Among 9 films with (111) faces, we look for one that reaches an ionisation energy of 6.511 eV, within 0.100 eV, calculating each candidate with r2SCAN in GPAW 26.7.0.

We know the band gap of each candidate from earlier calculations, and the table shows these values.

```
candidate	crystal structure	film	band gap (eV)
Rb2SnBr6(111)	Fm-3m	18.4 Å	1.83
Cu2O(111)	Pn-3m	7.3 Å	0.75
Cs2PtI6(111)	Fm-3m	19.5 Å	0.87
K2PtBr6(111)	Fm-3m	6.1 Å	1.82
Cs2SnBr6(111)	Fm-3m	18.7 Å	1.95
Ba2Si(111)	antifluorite	4.6 Å	0.37
K2S(111)	antifluorite	4.2 Å	2.36
SrF2(111)	fluorite	6.6 Å	7.15
Cs2ZrI6(111)	Fm-3m	13.3 Å	2.22
```

The choice follows a trend from earlier results for films with (111) faces: those with a larger band gap mostly have a higher ionisation energy.

A first calculation for Cs2PtI6(111) yields 5.641 eV. Too low, so we pick a crystal with a larger band gap, namely Rb2SnBr6(111) at 1.83 eV. It yields 6.630 eV. From a straight line through the last two results, the target corresponds to a band gap of about 1.71 eV. Of the crystals left, K2PtBr6(111) (1.82 eV) fits best and returns 6.575 eV. The crystal thus fulfils the condition, and the search ends after three runs.